Identification of a crystal with a given elastic constant C12 among crystals that contain erbium

The aim was to identify, among 13 crystals that contain erbium, a crystal whose elastic constant C12 equals 18 GPa to within 3 GPa. Calculations at the MACE-MPA-0 level were run with MACE for one candidate at a time.

The volume per atom of each candidate is known from earlier calculations and is listed below.

| candidate | volume per atom (Å³) |
|---|---|
| ErCoAgB2 (I-4m2) | 12.517 |
| ErP2 (P6/mmm) | 17.707 |
| Er2ZnSi (P4/mmm) | 21.364 |
| ErNbC2 (R-3m) | 13.118 |
| ErBi2ClO4 (P4/mmm) | 17.091 |
| ErNiCuSi2 (I-4m2) | 15.324 |
| ErTaO4 (I-4m2) | 14.820 |
| ErCoAuB2 (I-4m2) | 12.559 |
| LaErO3 (P3m1) | 15.058 |
| ErTlTeSe (R3m) | 31.984 |
| ErNiRuSi2 (I-4m2) | 15.728 |
| ErNbO2 (R-3m) | 12.281 |
| ErNi4Ag (F-43m) | 14.006 |

For crystals that contain erbium, it was found earlier that the elastic constant C12 is mostly lower where the volume per atom is larger. This trend is used in selecting candidates.

ErBi2ClO4 was calculated first, yielding an elastic constant C12 of 86 GPa.

The value exceeds the target. Accordingly, Er2ZnSi, whose volume per atom is larger at 21.364 Å³, was calculated next and yielded 78 GPa.

A result above the target was obtained, so ErTlTeSe was selected, having a larger volume per atom of 31.984 Å³. The calculation gave 16 GPa.

This crystal meets the tolerance and is recorded as the result of the search, which required three runs.